Among 11 crystals of space group P4/mmm that contain platinum, a crystal with a density of states near the Fermi level of 1.01 states/eV per atom, within 0.03 states/eV per atom, is sought. Candidates are calculated one after the other with LAK in VASP 6.6.1.

The mean atomic mass of each candidate is already known and is listed below.

| candidate | mean atomic mass (u) |
|---|---|
| CoPtSi4 | 61.06 |
| Fe3Ni2Pt | 80.00 |
| NbPtRu2 | 122.53 |
| NiPt2Ru | 137.48 |
| NbPtMo2 | 119.97 |
| TiAl2Pt | 74.23 |
| NbPtRh2 | 123.45 |
| Fe3Co2Pt | 80.08 |
| Ni3PtGe4 | 82.71 |
| Fe3Pd2Pt | 95.91 |
| NbCu2Pt | 103.77 |

The selection is guided by a trend seen in earlier results for crystals of space group P4/mmm that contain platinum: where the mean atomic mass is higher, the density of states near the Fermi level is mostly higher as well. A first calculation was made for NiPt2Ru, giving 1.48 states/eV per atom. That is too high, so the next candidate should have a lower mean atomic mass: NbCu2Pt, with a mean atomic mass of 103.77 u. It gives 1.02 states/eV per atom. The result matches the target, 1.01 states/eV per atom, and this crystal is accepted. The search is completed after two runs.